Among 13 crystals that contain silicon, the aim is to find one with an effective hole mass of 0.71 mₑ, within 0.08 mₑ, by calculating the effective hole mass with LDA in CP2K for one candidate after another. Structural relaxation preceded these calculations and was done with PBEsol.

Values of the minimum direct gap for all candidates are available from earlier calculations and appear below.

```
candidate	structure	minimum direct gap (eV)
Mg2SiGeO6	R3	4.675
Ge2SiN4	P2_1/m	3.155
SiO2	P4_12_12	6.805
Si4Ge	R3m	1.254
SiSnC2	P3m1	2.504
Si7SnC8	Pm	1.710
Si4GeSn	Imm2	0.331
Si2N2O	Cmc2_1	5.796
SiSn3O8	C2	1.810
ZnSiO3	Ibam	3.621
Si2GeN4	Pm	4.042
SiGe5N8	Pm	2.510
Si5GeN8	Pm	4.183
```

For crystals that contain silicon, earlier results indicate that the effective hole mass is mostly larger where the minimum direct gap is larger. The search uses this as a guide. For SiSn3O8, the first candidate, the result is 2.19 mₑ. With the result above the target, Si4Ge is chosen for its smaller minimum direct gap of 1.254 eV. It gives 0.19 mₑ. By a linear estimate from the last two results, the target corresponds to a minimum direct gap of about 1.399 eV. The closest remaining candidate, Si7SnC8 at 1.710 eV, gives 0.67 mₑ. The crystal thus meets the target within the tolerance, and the search ended.